Calculations with PBE in VASP are used to find the pressure for which V (bcc) attains a product of resistivity and mean free path of 3.198 ×10⁻¹⁶ Ω m², to within 0.010 ×10⁻¹⁶ Ω m². The settings considered here are restricted to 0, 5, 10 and 20 GPa.

The first run, at 0 GPa, yields 3.496 ×10⁻¹⁶ Ω m².

Since the result at the outermost setting already exceeded the target, only settings on one side were left. The calculation was then repeated with 5 GPa, which gave 3.411 ×10⁻¹⁶ Ω m².

From a straight line through the two most recent results, the target is expected at about 17.5 GPa. The run is made at 20 GPa, the nearest available setting, and gives 3.200 ×10⁻¹⁶ Ω m².

The result is therefore sufficiently close to the target of 3.198 ×10⁻¹⁶ Ω m², and no further runs were needed.